**Search among crystals of space group P3m1 by density of states near the Fermi level**

Which of 12 crystals of space group P3m1 has a density of states near the Fermi level of 0.14 states/eV per atom, within 0.02 states/eV per atom? The density of states near the Fermi level is calculated for one candidate at a time with LAK in VASP. Geometries come from an earlier relaxation with rev-vdW-DF2. The following table lists the known mean atomic mass of every candidate.

| candidate | mean atomic mass (u) |
|---|---|
| InGe2SbO5 | 51.3 |
| Re2Te3Se | 139.0 |
| Ti2PtTe4Se2 | 106.6 |
| Ti2SbAsTe5 | 103.4 |
| Zr2Si3GeC4 | 38.7 |
| Ta2Si3GeC4 | 56.7 |
| ReSnTe4 | 135.9 |
| CdSiSbCl | 74.4 |
| ScGe2SbO5 | 43.6 |
| GaInGe2Te5 | 107.5 |
| AuGe2SbO5 | 60.4 |
| GeSn4C3 | 72.9 |

Earlier results for crystals of space group P3m1 show that those with a higher mean atomic mass mostly also have a higher density of states near the Fermi level. This guides the choice of candidates.

1. For Ti2PtTe4Se2, the first candidate, the result is 0.40 states/eV per atom.
2. For Ta2Si3GeC4, chosen for its lower mean atomic mass of 56.7 u after a result that was too high, the calculation gives 0.41 states/eV per atom.
3. The result for Ta2Si3GeC4 moved away from the target, against the rule of thumb, so the mean atomic mass is not all that counts. The search continues. For Zr2Si3GeC4, chosen for its lower mean atomic mass of 38.7 u after a result that was too high, the calculation gives 0.14 states/eV per atom.

This is the crystal that was looked for, and the search ends here.